Setting the minimum direct gap of InP (zinc blende) by adjusting the thickness of a film with (110) faces

We look for the thickness of a film with (110) faces that brings the minimum direct gap of InP (zinc blende) to 1.238 eV, allowing a deviation of 0.050 eV. Each run uses PBE in GPAW. Only the settings 4.2, 8.4, 12.6 and 16.9 Å are available for the runs, so the answer has to be one of these.

Starting at 12.6 Å, we obtain 1.001 eV. Since the result is too low and one point alone does not give a direction, a second run follows at 4.2 Å. The result is 1.829 eV. The results at 4.2 Å and 12.6 Å enclose the target. A run at 8.4 Å, in between, gives 1.216 eV. This is within the tolerance of the target, so the search ends here.